Which of 15 films with (110) faces that contain silicon has an electron affinity of 3.43 eV, within 0.10 eV? To find out, the electron affinity is calculated with r2SCAN in GPAW 26.7.0 for one candidate at a time.

The table that follows lists the band gap of each candidate, taken from earlier calculations.

```
candidate      crystal structure              film  band gap (eV)
Mg2Si(110)          antifluorite            11.2 Å            0.6
K2SiF6(110)                Fm-3m             5.7 Å            7.9
SiGe2Sn(110)               I-42d   8.4 Å, H-capped            1.4
Si2GeC(110)                I-42d             3.5 Å            0.9
Si(110)                     Ia-3   4.7 Å, H-capped            2.4
HfSi2C3(110)              Cmc2_1            14.9 Å            0.7
NaLiSiH6(110)              F-43m             5.0 Å            2.7
BSi2As(110)                I-42d             3.6 Å            0.4
HfSiO4(110)             I4_1/amd             9.3 Å            5.1
Si3Ge(110)                  Cmcm  19.0 Å, H-capped            0.9
SiGeO4(110)               I4_1md             6.5 Å            3.7
Rb2SiF6(110)               Fm-3m             9.1 Å            7.6
CuSi2N3(110)              Cmc2_1             9.5 Å            2.4
Si3Sn(110)                  C2/m   3.9 Å, H-capped            3.3
ZrSiO4(110)             I4_1/amd             9.4 Å            4.7
```

Earlier results for films with (110) faces that contain silicon show that those with a larger band gap mostly have a smaller electron affinity. This trend guides the choice of candidates. We begin with NaLiSiH6(110), which gives 2.45 eV. Being too low, the value points to a smaller band gap. Accordingly, HfSi2C3(110) (0.7 eV) is calculated next, giving 3.12 eV. The result lies below the target. The next candidate therefore has a smaller band gap, namely BSi2As(110) at 0.4 eV, and gives 4.54 eV. Since the value exceeds the target, the search moves to Mg2Si(110), whose band gap of 0.6 eV is larger. Its result is 3.45 eV. Since this falls within the tolerance, the search is complete and this crystal is the answer.